For MgO (rock salt), the share of O replaced by S is sought at which the volume per atom comes to 13.8 Å³, with a tolerance of 0.4 Å³. Each run is a PBE+D3(BJ) calculation in CP2K. Calculations are available only at 0, 25, 50 and 100 %.

Beginning at 100 %, the calculation returns 17.5 Å³. A value that is too high at the extreme setting of the range leaves only one direction open. The search continued with 50 % and obtained 13.9 Å³. The result is close enough to 13.8 Å³ to lie within the tolerance, so the search stops here.